This search runs through 13 films with (11-20) faces, one optB86b-vdW calculation in VASP 6.6.1 at a time, until an electron affinity of 3.27 eV, within 0.05 eV, turns up. We take the structures as relaxed with PBEsol and do not relax them again. From earlier calculations, the band gap of each candidate is known. The values are as follows.

\begin{tabular}{lrrr}
\hline
candidate & crystal structure & film & band gap (eV) \\
\hline
MgCd2S3(11-20) & P3m1 & 8.2 Å & 2.11 \\
AlGa2N3(11-20) & P3m1 & 9.5 Å & 1.86 \\
CdPbSeS(11-20) & R3m & 6.1 Å & 2.04 \\
ZnCdSeS(11-20) & R3m & 12.0 Å & 1.43 \\
Ge2TeS(11-20) & R3m & 8.0 Å & 0.74 \\
TaAgO3(11-20) & R-3c & 11.0 Å & 1.92 \\
Hg2Pb3Te5(11-20) & – & 11 Å, Hg at the surface & 0.24 \\
Zn7Al7As2P5S7(11-20) & – & 13 Å, As at the surface & 1.77 \\
BaCaS2(11-20) & R-3m & 8.5 Å & 2.15 \\
CdPbTe2(11-20) & R-3m & 4.4 Å & 1.00 \\
GeTe(11-20) & R3m & 22.9 Å & 0.44 \\
ZnAlPS(11-20) & – & 13 Å, P at the surface & 1.79 \\
AlTlAsP(11-20) & P3m1 & 10.3 Å & 0.63 \\
\hline
\end{tabular}

Earlier results for films with (11-20) faces show that those with a larger band gap mostly have a smaller electron affinity. This trend guides the choice of candidates.

The search starts with Zn7Al7As2P5S7(11-20). Its electron affinity is 4.12 eV. Too high. We turn to BaCaS2(11-20), whose band gap is larger at 2.15 eV, and obtain 2.13 eV. On a straight line, the target sits at a band gap around 1.93 eV. We pick TaAgO3(11-20), whose band gap of 1.92 eV comes closest, and obtain 3.91 eV. A linear estimate places the target at a band gap of about 2.00 eV. The candidate nearest to that is CdPbSeS(11-20), at 2.04 eV, and it gives 3.28 eV. That matches the target of 3.27 eV, and the search ends after four runs.